Search among crystals that contain magnesium for a given effective electron mass

We screen 14 crystals that contain magnesium for an effective electron mass of 1.262 mₑ, within 0.030 mₑ, calculating one candidate after another with r2SCAN in VASP.

Earlier calculations give the band gap of each candidate, listed below.

```
candidate   structure  band gap (eV)
Mg2Zn2SeS3       Pmm2           2.79
MgCdSnS3         P3m1           0.91
MgO          P4_2/mnm           4.17
MgZn3C4N8          C2           3.95
MgZrAl2O6      P4/mmm           2.33
Mg2TeS          P-4m2           2.19
MgIn4CdSe8      F-43m           1.06
NaMgBi         P4/nmm           0.77
Mg2InCuS4       I-42m           1.56
BaMgBr2F2          Cm           4.63
Mg4Ta2O9        P-3c1           4.79
MgZrS3             Cm           0.74
BaMg3O4         Pm-3m           0.81
CaMg2AsN       P4/mmm           0.40
```

The choice is guided by earlier results for crystals that contain magnesium: where the band gap is larger, the effective electron mass is mostly larger as well.

The effective electron mass of MgZrS3, the first candidate, comes out as 0.639 mₑ. Too low, so we move to a larger band gap: MgZn3C4N8, with 3.95 eV, gives 0.754 mₑ. This is too low, so a crystal with a larger band gap is next: Mg4Ta2O9, at 4.79 eV. It gives 1.275 mₑ. The result is within tolerance, and the search ends with this crystal after three runs.